Which share of Te replaced by S gives Bi5SbTe9 (Cm) a lattice parameter a of 21.02 Å, within 0.08 Å? Runs with rev-vdW-DF2 in VASP 6.6.1 are used to find it. Runs are available only at 0, 11.1, 55.6, 77.8 and 100 %.

The first setting is 55.6 %. It gives 21.53 Å.

This is above the target. A second run at 100 % is needed to see the trend. It gives 20.86 Å.

The results at 55.6 % and 100 % bracket the target. So 77.8 %, which lies between them, is next. It gives 21.28 Å.

No setting meets the target of 21.02 Å. The two neighbouring settings 77.8 % and 100 % give results on either side of it. Both miss the tolerance. The best available setting is 100 %, which gives 20.86 Å. Linear interpolation puts the target near 92 %.